Which of the crystals of space group P-3m1 has the wanted minimum direct gap

Among 12 crystals of space group P-3m1, I look for one with a minimum direct gap of 1.8 eV, within 0.1 eV, calculating one candidate at a time with PBE in CP2K 2026.2. For the structures, I rely on relaxations done with PBE+D3(BJ) before the present calculations.

Each candidate's mean atomic mass, already known beforehand, is in the table below.

```
candidate,mean atomic mass (u)
MoSeS,68.99
Hf2SnSe6,105.50
ZrSb2H2O6,39.34
Hf2SnS6,74.23
WTeS,114.50
W2Se3S,106.11
Sn3Se2S4,71.37
Hf3SnO8,65.18
ZrHf4Se10,106.33
Hf3SnS8,75.89
Hf3SnSe8,107.16
WTeSe,130.14
```

I let earlier results for crystals of space group P-3m1 guide the choice. In those, the minimum direct gap is mostly smaller where the mean atomic mass is higher. For WTeS, the first candidate, the minimum direct gap comes out at 1.5 eV. Since the result lies below the target, I pick Hf2SnSe6, whose mean atomic mass is lower at 105.50 u. It gives 1.0 eV. Hf2SnSe6 breaks the rule of thumb and lands further from the target. The mean atomic mass is only part of it. Since the result lies below the target, I pick Hf2SnS6, whose mean atomic mass is lower at 74.23 u. It gives 1.7 eV. It falls within the tolerance, so this crystal is the one, found after three runs.